Among 8 crystals of three elements, one with a minimum direct gap of 2.657 eV is sought. The tolerance is 0.100 eV. Candidates are calculated one after the other with PBE0@PBE in GPAW. The geometries were not relaxed in these runs. They had been relaxed with r2SCAN+rVV10 before. The mean atomic mass needs no calculation here. The known values are listed below.

| candidate | structure | mean atomic mass (u) |
|---|---|---|
| Hg2WO4 | C2/c | 93 |
| W3MoSe8 | P-6m2 | 107 |
| MgSnO2 | P4/nmm | 44 |
| GaBN2 | Pmma | 27 |
| W3MoTe8 | P-6m2 | 139 |
| SrSnBr4 | P4/nmm | 88 |
| Ge2Bi2Te5 | P-3m1 | 133 |
| Ge7SnSe8 | Cm | 79 |

Earlier results for crystals of three elements show a trend. Those with a higher mean atomic mass mostly have a smaller minimum direct gap. This guides the choice. The rule applies only to crystals of three elements. A first calculation for Hg2WO4 gives 3.474 eV. The result is too high. Next comes Ge2Bi2Te5, with a higher mean atomic mass of 133 u. Its value is 1.593 eV. The last two results suggest, on a straight line, a mean atomic mass of about 110 u. The nearest candidate still open is W3MoSe8 (107 u). Its result is 2.533 eV. After three runs, the search stops. The wanted crystal should have a mean atomic mass from 93 u to 107 u. That follows from the results and the rule used so far. No candidate left to try lies in this interval. The closest result is that of W3MoSe8, with 2.533 eV.